Calculations with MACE-MPA-0 in MACE 0.3.16 are used to locate the biaxial strain in the (001) plane at which Sc3Co2Ge3 (Cmcm) has a mean nearest-neighbour distance of 2.518 Å, within 0.002 Å. Calculations are available only at -2, -1, 0, +1 and +2 %.

The initial run is made at -1 % and gives 2.499 Å.

It is known that stretching a crystal usually moves its atoms apart. Given a result that is too low, the search continued with +1 %, which gave 2.519 Å.

This lies within the tolerance, and the search ends after two runs.

By interpolation between the runs, the setting for exactly 2.518 Å is about +0.90 %.